# Determination of the biaxial strain in the (010) plane required for a target volume per atom in AlGa5N6 (Cm)

The volume per atom of AlGa5N6 (Cm) was calculated with VASP at the PBEsol level for several values of the biaxial strain in the (010) plane, until a value of 11.49 Å³ was reached within 0.02 Å³. The available settings are restricted to 0, +0.8, +1.6 and +2.4 %.

At 0 %, a value of 11.21 Å³ was obtained.
The value obtained so far was too low. Since stretching a crystal usually gives it more volume, the search moved to +1.6 %, which gave 11.48 Å³.
With this value, the target is reproduced within the tolerance, and the search was terminated.